Using r2SCAN in the unnamed plane-wave code, the pressure is varied until the volume per atom of Ir (fcc) lies within 0.02 Å³ of 13.86 Å³. Only the settings 0, 2.5, 5 and 10 GPa were available for the runs.

With the setting at 0 GPa, the first result is 14.20 Å³. With the value too high, the choice of the next setting follows from the fact that pressure lowers the volume per atom. It is 5 GPa, with a result of 14.02 Å³. From a linear estimate through the last two runs, the target lies near 9.4 GPa, so the next run is at 10 GPa, the closest setting available. It gives 13.85 Å³. This is within the tolerance, and the search ends after three runs.